In this example, the biaxial strain in the (100) plane is sought at which the band gap of W2SeS3 (Cm) reaches 1.08 eV, within 0.02 eV. The question is answered by calculations with HSE06@PBE in GPAW 26.7.0. For the relaxation of the crystal structures, which was done before these calculations, r2SCAN+D3(BJ) had been used. Runs are restricted to a fixed set of settings, namely -1.2, 0, +1.2 and +2.4 %.

The first run is made at 0 %, and a value of 1.43 eV is obtained. Since the value is too high and the right direction is not yet known, a second run is made at +2.4 %. This gives 1.07 eV. The required accuracy has been reached, and the search is finished with two runs. When the results of the runs are interpolated, a setting of about +2.33 % is found for exactly 1.08 eV.